## Finding a crystal with a wanted shear modulus among crystals of three elements

Which of these 11 crystals of three elements reaches a shear modulus of 56.6 GPa, to within 7.0 GPa? To find out, we run PET-OMat-S calculations in UPET 0.3.1, one crystal after another. From earlier calculations, the volume per atom of every candidate is already known:

```
candidate	structure	volume per atom (Å³)
NbInPt	half-Heusler	20.7
WMo3N4	C2/m	10.1
Ta3AlCo8	C2/m	12.3
MnRhSb6	C2/m	25.8
Nb5CrGa2	P-4m2	16.7
TaNb3N4	Pmm2	11.1
CoNiCu2	I-4m2	11.3
CoSiGe	half-Heusler	14.0
RuMoSi	half-Heusler	16.3
GaInN2	P3m1	13.9
VWSi	P-62m	14.2
```

Previous results for crystals of three elements show shear modulus mostly decreasing as volume per atom increases, so the candidates are chosen with that in mind.

First up is WMo3N4. The calculation gives a shear modulus of 216.4 GPa.

That is too high, so we move to a crystal with a larger volume per atom: NbInPt, at 20.7 Å³. It gives 57.7 GPa.

That matches 56.6 GPa within the tolerance, so this crystal is the one, found after two runs.